Candidates are drawn from 15 crystals of space group Immm, and for each in turn the formation energy is calculated with PBE in CP2K 2026.2. The aim is a value of -2.67 eV/atom, within 0.10 eV/atom.

Values of the mean nearest-neighbour distance from earlier calculations are given for each candidate in the table below.

| candidate | mean nearest-neighbour distance (Å) |
|---|---|
| ZrTi4N5 | 2.13 |
| Sr2CuO3 | 2.17 |
| Si2GeSnO8 | 1.84 |
| Ta2VC3 | 2.17 |
| Sc2TaNbO8 | 2.00 |
| Zr2HfCN2 | 2.28 |
| Ni2Mo | 2.56 |
| Zr2HfN3 | 2.27 |
| AlSb | 2.86 |
| ZrHfGe2 | 2.76 |
| NbPt2 | 2.82 |
| La3Ti2N3O4 | 2.16 |
| TaNbCoRu5 | 2.73 |
| TiSi3O8 | 1.80 |
| Cd2CuO3 | 2.07 |

The choice is guided by earlier results for crystals of space group Immm, in which a larger mean nearest-neighbour distance is mostly accompanied by a higher formation energy. The first candidate is ZrTi4N5, with a formation energy of -1.75 eV/atom. The result exceeds the target. The next candidate is therefore TiSi3O8, whose mean nearest-neighbour distance is smaller at 1.80 Å, and it yields -2.60 eV/atom. That result is within the tolerance, and this crystal is therefore the one sought.